The goal is a crystal with a bulk modulus of 36.6 GPa, within 1.0 GPa, from a pool of 9 crystals of space group Cm. Calculations with r2SCAN+rVV10, run in the unnamed code, check the candidates one by one.

The table shows the formation energy for every candidate, taken from earlier calculations.

| candidate | formation energy (eV/atom) |
|---|---|
| ZnBe3TeSe2S | −0.81 |
| W4Te5S3 | −0.39 |
| MgSn3O4 | −1.55 |
| W2Te3S | −0.28 |
| Ge7SnTe4 | 0.02 |
| ZnBe3Te2SeS | −0.69 |
| Ge3Sn5Te4 | 0.03 |
| GeSnPb6Se8 | −0.41 |
| W4Te3S5 | −0.62 |

Earlier results for crystals of space group Cm show that those with a higher formation energy mostly have a lower bulk modulus. This guides the choice of the next candidate. For MgSn3O4, the first candidate, the result is 42.2 GPa. The result lies above the target. We move to a crystal with a higher formation energy, ZnBe3TeSe2S (−0.81 eV/atom), and get 74.8 GPa. Here the rule of thumb fails: ZnBe3TeSe2S takes the result away from the target. Clearly the formation energy is not the whole story, and the search goes on. Since the result is too high, the search turns to Ge3Sn5Te4, whose formation energy is higher at 0.03 eV/atom. Its result is 32.9 GPa. A straight-line estimate from the last two runs calls for a formation energy of around −0.04 eV/atom. Next comes Ge7SnTe4, the nearest remaining candidate at 0.02 eV/atom, which gives 36.0 GPa. This crystal meets the target, and the search stops here.